### Searching among crystals of space group R-3m for a wanted mean nearest-neighbour distance

Out of 13 crystals of space group R-3m, we look for a crystal whose mean nearest-neighbour distance comes to 2.5748 Å, allowing 0.0400 Å. Its mean nearest-neighbour distance is computed candidate by candidate with PBEsol in VASP 6.6.1.

The following table gives the known mean atomic mass of each candidate.

```json
[
  {"candidate": "ZrHfN2", "mean atomic mass (u)": 74},
  {"candidate": "Li3Ce2Ag", "mean atomic mass (u)": 68},
  {"candidate": "ZrTa4C5", "mean atomic mass (u)": 88},
  {"candidate": "KBiO2", "mean atomic mass (u)": 70},
  {"candidate": "Ni3O2", "mean atomic mass (u)": 42},
  {"candidate": "CoNi3Pd4", "mean atomic mass (u)": 83},
  {"candidate": "NiPtO2", "mean atomic mass (u)": 71},
  {"candidate": "Sr2AsI", "mean atomic mass (u)": 94},
  {"candidate": "Pd3Pt", "mean atomic mass (u)": 129},
  {"candidate": "HfGe5N8", "mean atomic mass (u)": 47},
  {"candidate": "Zr2Nb2CN3", "mean atomic mass (u)": 53},
  {"candidate": "CaTi4O8", "mean atomic mass (u)": 28},
  {"candidate": "Ba2TaSnO6", "mean atomic mass (u)": 67}
]
```

In earlier results for crystals of space group R-3m, a higher mean atomic mass has mostly been accompanied by a larger mean nearest-neighbour distance. We use this trend to decide which of the candidates to examine. For the first candidate, HfGe5N8, the mean nearest-neighbour distance is found to be 1.9418 Å. Since the value lies below the target, we turn to a crystal with a higher mean atomic mass, namely CoNi3Pd4 with 83 u, and obtain 2.5910 Å. This crystal is therefore the one the search was looking for.